At which thickness of a film with (110) faces does the ionisation energy of InN (zinc blende) reach 5.16 eV, within 0.01 eV? Calculations with revTPSS in VASP answer this. Before the calculations, each structure was relaxed with PBEsol. Sampling is restricted to 3.5, 7.1, 10.6 and 14.1 Å, with nothing in between.

The search begins at 7.1 Å, with a result of 5.23 eV. That is too high, and one run does not show which way to go, so a second run follows at 14.1 Å. It gives 5.15 eV. The target of 5.16 eV is met within the tolerance, and the search is complete after two runs.